I want to know at which biaxial strain in the (0001) plane the mean nearest-neighbour distance of MoSe2 (P6_3/mmc) comes to 2.5032 Å, within 0.0006 Å. To find out, I run PET-OMAD-S+D3(BJ) calculations in UPET. For this question, I am limited to 0, +0.5, +1 and +1.5 %.

The first run, at +0.5 %, gives 2.5044 Å.

My result is too high at this point. Since stretching a crystal usually moves its atoms apart, the next setting should be 0 %. It gives 2.5012 Å. Neither 0 % nor +0.5 % gives a result within the tolerance, although the target of 2.5032 Å lies between them and no setting is available in between. The closest is +0.5 % with 2.5044 Å. Interpolating linearly, I estimate that the target is reached at about +0.31 %.